For SiGe (Pm), the share of Ge replaced by C is sought at which the lattice parameter a comes to 5.408 Å, within 0.070 Å. Each run is a calculation with PBE in VASP 6.6.1. The set of settings at which calculations were possible is limited to 0, 33.3, 66.7, 83.3 and 100 %.

The search begins at 83.3 %, where the value obtained is 5.752 Å.

As the value is too high and the direction of change is not yet known, a further calculation is performed at 100 %. It gives 5.439 Å.

This lies within the tolerance around the target of 5.408 Å, and the search ends after two runs.